## Adjusting biaxial strain in the (0001) plane to reach a set minimum direct gap in Al4Se3S (P3m1)

This search looked for the biaxial strain in the (0001) plane that brought the minimum direct gap of Al4Se3S (P3m1) to 2.287 eV, with a tolerance of 0.030 eV, using PBE+D3(BJ) in VASP. Only the settings -3, -1.5, 0, +1.5 and +3 % were available for the runs.

At +1.5 %, the first run gave 1.865 eV. The value was below the target. Since one run gave no direction, a second run followed at -1.5 %, giving 2.385 eV. Since the target fell between the values at -1.5 % and +1.5 %, 0 % was chosen next. It gave 2.217 eV. The target of 2.287 eV fell between the results of -1.5 % and 0 %, two neighbouring settings, and neither result was within the tolerance. The search therefore ended without a match. Of the two, 0 % came closest, with 2.217 eV. Interpolating linearly between the two results gave an estimate of about -0.6 % for the target.